Setting the minimum direct gap of Si5GeN8 (Pm) by adjusting the biaxial strain in the (001) plane

Which biaxial strain in the (001) plane brings the minimum direct gap of Si5GeN8 (Pm) to 4.57 eV, within 0.01 eV? r2SCAN calculations in VASP give the answer. Relaxation of the structures was done earlier with PBE, not with the method used here. Runs are possible only at -1.5, -0.75, 0, +0.75 and +1.5 %.

The search starts at 0 %, which gives 4.59 eV. This is above the target. With a single run the direction is unclear, so +0.75 % is tried next: 4.54 eV. The results for 0 % and +0.75 % lie on either side of the target 4.57 eV, but neither is within tolerance. The closest is 0 % at 4.59 eV. A straight line between the two results reaches the target at about +0.30 %.